Let us ask at what strain along [1-100] under uniaxial stress the mean nearest-neighbour distance of AlGaIn2Se3S (P3m1) equals 2.515 Å, allowing a tolerance of 0.001 Å. The answer comes from calculations with PET-MAD-S 1.6+D3(BJ), made in UPET 0.3.1. Calculations are available only at the following settings: -1.6, -0.8, 0, +0.8 and +1.6 %.

The first run, at -1.6 %, gives 2.509 Å. It helps here to recall that stretching a crystal usually moves its atoms apart. The value obtained so far is too low, so the next run uses -0.8 %, on the side this indicates, and yields 2.515 Å. This lies within the tolerance of the target, so the search ends after two runs.